## Identifying a crystal with a prescribed Young's modulus among crystals that contain zirconium

We searched among 12 crystals that contain zirconium for one with a Young's modulus of 373 GPa, within 7 GPa, calculating the Young's modulus with PET-OMAD-S in UPET for one candidate at a time.

The candidates and their volume per atom, taken from earlier calculations, are summarised in the following table.

| candidate | structure | volume per atom (Å³) |
|---|---|---|
| MgZrGaRu | F-43m | 16.5 |
| ZrTi3Si2Ge2 | Pm | 15.8 |
| Zr6CN3 | R3 | 14.3 |
| ZrBe12 | I4/mmm | 9.0 |
| ZrHfTi2Si8 | Cm | 15.0 |
| ZrHf4N5 | R-3m | 11.5 |
| Zr2TiOs3 | P-3m1 | 16.3 |
| Zr4C3N | Pm-3m | 12.5 |
| ZrTiSi2 | Pmn2_1 | 15.9 |
| ZrTaN2 | P-6 | 11.9 |
| ZrHf2C3 | Immm | 12.4 |
| ZrBeSi | P6_3/mmc | 14.2 |

Since earlier results for crystals that contain zirconium show that a lower Young's modulus is mostly found where the volume per atom is larger, the search was directed accordingly.

The search started with ZrTi3Si2Ge2, whose Young's modulus comes out as 205 GPa.

This is below the target, so we turned to a crystal with a smaller volume per atom, namely ZrHf4N5 (11.5 Å³), which gives 383 GPa.

A straight line through the last two results puts the target at a volume per atom of about 11.7 Å³. Of the candidates left, ZrTaN2 comes nearest, with 11.9 Å³. It gives 381 GPa.

The value exceeds the target, and we therefore selected ZrHf2C3, whose volume per atom of 12.4 Å³ is larger. Its calculation gives 371 GPa.

This candidate is accordingly the crystal in question, which brought the search to an end.